**How to screen crystals of space group I4/mmm that contain silicon for a target volume per atom**

In this example, the question is which of 12 crystals of space group I4/mmm that contain silicon has a volume per atom of 15.90 Å³, within 0.20 Å³. We calculate the volume per atom for one candidate at a time, using PBEsol in CP2K 2026.2. Before starting, here is the mean atomic mass of each candidate, which is already known.

```
candidate   mean atomic mass (u)
RuSi2                      52.41
YNi2Si2                    52.49
CoNi4Si10                  38.30
MoSi2                      50.71
ZrNi2Si2                   52.96
LaIr2Si2                  115.90
VSi2                       35.70
ZrFe2Si2                   51.82
ScNbSi4                    41.70
ScCu2Si2                   45.64
HfSi2                      78.22
Co2Pd3Si10                 47.87
```

Earlier results for crystals of space group I4/mmm that contain silicon show that those with a higher mean atomic mass mostly have a larger volume per atom. We can use this to guide the choice.

The first candidate is CoNi4Si10, and its volume per atom comes out as 12.97 Å³. That falls short, so the next candidate is HfSi2, with a higher mean atomic mass of 78.22 u. Its result is 15.87 Å³. That value is close enough to the target of 15.90 Å³, and this crystal is the one the search was after. It took two runs.